This section searches for the biaxial strain in the (11-20) plane that brings the volume per atom of InB2P3 (R3) to 16.68 Å³, within 0.04 Å³. All runs use PBE in GPAW 26.7.0. Our runs are limited to the settings -1, 0, +1 and +2 %.

We start at 0 % and obtain 16.19 Å³. The current value is too low, and stretching a crystal usually gives it more volume. The next setting is therefore +1 %. It returns 16.42 Å³. The last two runs suggest, by a straight line, that the target lies at about +2.1 %. We therefore run at +2 %, the closest available choice, and get 16.67 Å³. This lies within the tolerance of the target, so the search ends after three runs.